To find where the formation energy of Zn2SiGeN4 (P2_1) equals -0.73 eV/atom within 0.02 eV/atom, we vary the share of Zn replaced by Mg and calculate each setting with PET-OMat-S in UPET. We compute this quantity only at 0, 25, 50, 75 and 100 %.

We start at 100 % and obtain -0.93 eV/atom. Because the first run sits at an extreme setting and its value falls short of the target, every remaining candidate lies on one side. The next run uses 75 % and yields -0.83 eV/atom. The straight line through the two most recent points crosses the target at roughly 50 %. Running at 50 %, as close as the settings allow, gives -0.73 eV/atom. With this value inside the tolerance around the target of -0.73 eV/atom, the search concludes.